Finding a crystal with a chosen effective hole mass among crystals that contain germanium

Which of 9 crystals that contain germanium has an effective hole mass of 0.92 mₑ, within 0.02 mₑ? We calculate the effective hole mass for one candidate at a time, using LDA in FLEUR. Before these calculations, each structure had been relaxed with rev-vdW-DF2. We start from values found in earlier calculations. The following table gives the band gap for each candidate.

| candidate | structure | band gap (eV) |
|---|---|---|
| GeBiSbTe4 | R3m | 0.3 |
| Sc2Ge2S5 | P-3m1 | 0.9 |
| Ge3SnTeSeS2 | Pm | 0.3 |
| GeBi3SbTe7 | P3m1 | 0.3 |
| ZnGeO2 | P4/nmm | 1.2 |
| Ge3SnSe4 | Pm | 0.5 |
| ScGe2SbTe5 | P3m1 | 0.4 |
| GeBi2Sb2I2 | R-3m | 0.3 |
| GeSnSe2 | P2_1/m | 0.5 |

In earlier results for crystals that contain germanium, crystals with a larger band gap mostly show a larger effective hole mass. The choice of candidate follows this trend. The first candidate is GeSnSe2, which gives 0.24 mₑ. Too low. To bring the value up, we move to a larger band gap. The next candidate is ZnGeO2 with 1.2 eV, and it gives 0.91 mₑ. This is within the tolerance of the target, so this crystal is the one we were looking for.